The question is which biaxial strain in the (10-10) plane brings the minimum direct gap of Al3Sb2As (P3m1) to 1.097 eV, with a tolerance of 0.010 eV. It is answered with G0W0@PBE calculations in VASP. The calculations use geometries relaxed earlier with PBEsol. Results can be obtained for -3, -2, -1 and 0 %, and for no setting in between or beyond.

The first run, at 0 %, gives 1.129 eV. The first run used the setting at one end of the range. Its value was too high. Only settings on one side are left, so -1 % is next. It gives 1.093 eV. This is within the tolerance, and the search ends here. Exactly 1.097 eV would correspond to about -0.89 %, by interpolation between runs.